### On the uniaxial strain along z required for a chosen shortest interatomic distance in Cu2ZnSnS4 (I-4)

For Cu2ZnSnS4 (I-4), we seek the uniaxial strain along z that yields a shortest interatomic distance of 2.240 Å to within 0.001 Å, by means of LDA calculations in the unnamed plane-wave code. No settings other than -3, -2.25, -1.5, -0.75 and 0 % were included in the calculations.

At 0 %, the first run returns 2.245 Å. The present value is too high. Because stretching a crystal usually moves its atoms apart, the appropriate next setting is -1.5 %, and this yields 2.234 Å.

A linear estimate based on the last two runs places the target near -0.68 %. The closest setting available is -0.75 %, which yields 2.240 Å. As this matches 2.240 Å within the tolerance, the procedure is complete after three runs.